The aim is to find, among 8 crystals of four elements, one with an effective hole mass of 0.7 mₑ, within 0.1 mₑ. Candidates are calculated one after the other with PW91 in FLEUR MaX-R8.1. The geometries had been relaxed with PBE before the present calculations.

Known values of the minimum direct gap, from previous calculations, for all candidates:

```
candidate    structure  minimum direct gap (eV)
Sc2Al3In3N8       Cmm2                     1.56
CdSnSeS           Pmm2                     1.02
LuSc2AlO6           R3                     4.45
Ca2Mg4Bi3Sb         Cm                     0.71
Mg2SiGeO6           R3                     4.56
Cs2LaTlCl6       Fm-3m                     3.88
Al3BAs2P2         Pmm2                     0.72
YScAl2N4          Pmm2                     0.98
```

Previous results on crystals of four elements indicate that the effective hole mass is mostly larger when the minimum direct gap is larger. This trend directs the search. The first candidate is Ca2Mg4Bi3Sb. Its effective hole mass comes out as 0.1 mₑ. The value is too low. The candidate CdSnSeS has a larger minimum direct gap, 1.02 eV, and its result is 0.7 mₑ. This matches 0.7 mₑ within the tolerance. The search ends here.